Identifying a crystal with a chosen effective hole mass among crystals that contain phosphorus

Which of 14 crystals that contain phosphorus has an effective hole mass of 0.271 mₑ, within 0.020 mₑ? We calculate the effective hole mass one candidate at a time with LDA in SIESTA 5.4.2. These calculations start from structures relaxed with PBEsol. Previous calculations provide the following values of minimum direct gap for the candidates:

| candidate | structure | minimum direct gap (eV) |
|---|---|---|
| Li6AsPO8 | P23 | 4.331 |
| Al2InAs2P | I-4m2 | 1.205 |
| In6AsPO8 | P23 | 0.405 |
| GaInP2 | P3m1 | 0.573 |
| Al3Ga4P7 | R3m | 1.737 |
| AlGa2In2P5 | R3m | 0.873 |
| Ca3Li3SbAsP | P-6 | 0.955 |
| Sc2AlGa3PN5 | P3 | 2.234 |
| Al2GaInP4 | Cm | 1.606 |
| AlBP2 | P-4m2 | 0.615 |
| GaIn3P4 | R3m | 0.486 |
| AlGa2P3 | P3m1 | 1.843 |
| AlGa4P5 | R3m | 1.700 |
| GaIn2P3 | P3m1 | 0.531 |

Guided by earlier results for crystals that contain phosphorus, in which the effective hole mass is mostly larger where the minimum direct gap is larger, the search proceeds accordingly.

Starting with Sc2AlGa3PN5, we obtain an effective hole mass of 0.580 mₑ. Since the value lies above the target, we choose Al2GaInP4, a crystal with a smaller minimum direct gap (1.606 eV). It returns 0.261 mₑ. This crystal meets the target of 0.271 mₑ within the tolerance, so the search stops here.